**The ionisation energy of films with (010) faces and the search for a match**

Which of 13 films with (010) faces has an ionisation energy of 5.350 eV, within 0.100 eV? We calculate the ionisation energy for one candidate at a time, with PBEsol in VASP 6.6.1.

Earlier calculations supply one number per candidate: its band gap. The table gives these numbers.

| candidate | crystal structure | film | band gap (eV) |
|---|---|---|---|
| In4N3Cl3(010) | Cm | 7.6 Å | 0.2 |
| GaPN2O(010) | Cm | 17.6 Å | 2.9 |
| Ga3In2As3P2(010) | Imm2 | 8.1 Å | 0.8 |
| AlInB2Sb4(010) | Cm | 8.1 Å | 0.3 |
| Si3Ge(010) | Pmc2_1 | 6.7 Å, H-capped | 1.0 |
| GaAgTeSe(010) | Cc | 12.9 Å | 1.1 |
| AlIn4Sb2P3(010) | R3m | 6.4 Å | 0.4 |
| Al2O3(010) | Pbcn | 4.8 Å | 2.4 |
| Ga4InSb2As3(010) | Cm | 8.4 Å | 0.8 |
| GaInAsP(010) | Cm | 4.1 Å | 1.6 |
| Mg2SeS(010) | Pmmn | 10.6 Å | 2.0 |
| HfSnO4(010) | P2_1/m | 3.5 Å | 2.8 |
| AlGa3As2P2(010) | Cm | 3.9 Å | 1.7 |

For films with (010) faces, earlier results point one way. When the band gap is larger, the ionisation energy is mostly higher too. That helps decide which candidate to try.

The first candidate is AlIn4Sb2P3(010). Its ionisation energy comes out at 5.040 eV.

Too low. Ga3In2As3P2(010) has a larger band gap, namely 0.8 eV, so it comes next. It gives 4.910 eV.

The result for Ga3In2As3P2(010) moved away from the target, against the rule of thumb. So the band gap is not all that counts. The search goes on. To bring the value up, we need a larger band gap. GaAgTeSe(010) has 1.1 eV and gives 5.329 eV.

This is the crystal the search was looking for.